Screening crystals of three elements for a given band gap

Here we search 11 crystals of three elements for a band gap of 6.2 eV, allowing 0.2 eV. The calculations use PBEsol0 in VASP 6.6.1 and treat one candidate at a time. All structures had first been relaxed with PBEsol, and the calculations were then done on those structures. Below, the candidates are listed with their mean atomic mass, which we know beforehand.

```
candidate  structure  mean atomic mass (u)
Mg3Te2Se        Immm                    68
ZnCdTe2        P-4m2                   108
TaBiO4        Pmn2_1                    76
Hg2TeS         P-4m2                   140
Ce2SnO6        P-3m1                    55
In2AsP          P3m1                    84
Na4H3F        P4/mmm                    14
ScGaO3           R32                    33
TaBiO4      I4_1/amd                    76
Cd5Te4S          R3m                   110
BaZrO3        I4/mcm                    55
```

The choice is guided by what earlier results show for crystals of three elements. Within this group, a higher mean atomic mass mostly comes with a smaller band gap.

1. The first candidate is BaZrO3, and its band gap comes out as 5.5 eV.
2. The result is below the target. We therefore choose a candidate with a lower mean atomic mass, namely ScGaO3 at 33 u, and obtain 6.3 eV.

The result lies within the tolerance, which makes this the crystal sought. No further candidates need to be checked.